For Cd3HgTe3S (Pm), the biaxial strain in the (100) plane is varied until the mean nearest-neighbour distance reaches 2.6586 Å within 0.0007 Å. Each run is a PBEsol calculation in GPAW. Results are available for -0.5, 0, +0.5 and +1 %, and nowhere in between.

The search opens with a run at 0 %, which gives 2.6633 Å. The value so far is too high. Since stretching a crystal usually moves its atoms apart, the next run uses −0.5 %, which gives 2.6583 Å. This is within the tolerance, so the search ends here. For exactly 2.6586 Å, interpolation between the runs gives a setting of about −0.470 %.